# A search among crystals that contain lead for a given minimum direct gap

The study searches 12 crystals that contain lead for one with a minimum direct gap of 0.774 eV, within 0.100 eV. We compute the minimum direct gap for one candidate after another, using rSCAN in VASP. Before these calculations, we relax the crystal structures with PBEsol. Each candidate comes with a known mean atomic mass, listed below.

```
candidate	structure	mean atomic mass (u)
Cs2Pb2Br3F3	Pmm2	97.69
CsPbI3	Amm2	144.16
TiSnPb2O6	P4/mmm	67.70
Cs2SnPbI6	P4/mmm	135.31
BaZr2PbO6	Pmm2	62.30
HfSnPb2O6	P4/mmm	80.76
ZrTiPb2O6	Imm2	64.95
HgPb3Te3Se	Amm2	160.50
ZrTi2Pb3O9	Pm	63.50
HfTiPb2O6	Amm2	73.68
HfTiPb2O6	R3m	73.68
ZrSnPb2O6	P4/mmm	72.03
```

The choice follows a trend in earlier results for crystals that contain lead: a higher mean atomic mass usually comes with a smaller minimum direct gap.

1. For HfTiPb2O6 (Amm2), the first candidate, we obtain a minimum direct gap of 2.628 eV.
2. Since the value lies above the target, we choose a higher mean atomic mass and calculate CsPbI3 (144.16 u), which gives 1.688 eV.
3. The result exceeds the target. We therefore pick HgPb3Te3Se, whose mean atomic mass is higher at 160.50 u, and obtain 0.701 eV.

With this result the search finds its crystal and stops after three runs.